# Which share of As replaced by P gives the target lattice parameter a in AlGa3SbAs3 (Cm)

At which share of As replaced by P does the lattice parameter a of AlGa3SbAs3 (Cm) reach 7.013 Å, to within 0.008 Å? Calculations with PBE in SIESTA 5.4.2 answer this. The available settings are 0, 33.3, 66.7, 83.3 and 100 %, and no others.

The search begins at 0 %, which gives 7.220 Å. Since the first run sat at the edge of the available settings and its value was too high, the remaining settings all lie on one side. Of these, 33.3 % is tried next and gives 7.148 Å. A straight line through the two latest points meets the target at roughly 96 %. Next is 100 %, the nearest available, giving 6.987 Å. On a linear estimate the target lies at about 89 %. The nearest setting that can be used is 83.3 %. It gives 7.028 Å. The results for 83.3 % and 100 % lie on either side of 7.013 Å. These are adjacent settings, so there is nothing left to try, and neither is within the tolerance. Of the two, 83.3 % comes closer with 7.028 Å. Interpolating linearly gives about 89 % for the target.

Summary of every run, earliest first.

| share replaced (%) | a (Å) |
|---|---|
| 0 | 7.220 |
| 33.3 | 7.148 |
| 100 | 6.987 |
| 83.3 | 7.028 |